The question is at which biaxial strain in the (010) plane the density of states near the Fermi level of WMoSi2Ge2 (Cm) reaches 0.125 states/eV per atom, within 0.004 states/eV per atom. I answer it with optB88-vdW calculations in VASP. The crystal structures were relaxed beforehand with r2SCAN. I can run the calculation at -1.2, 0, +1.2 and +2.4 % and at no other setting.

Starting point: 0 %, with a result of 0.140 states/eV per atom.

The value is above the target. With only one point I cannot tell which way to move, so I ran a second calculation at −1.2 %, which gives 0.126 states/eV per atom. That is within tolerance, so I stopped there.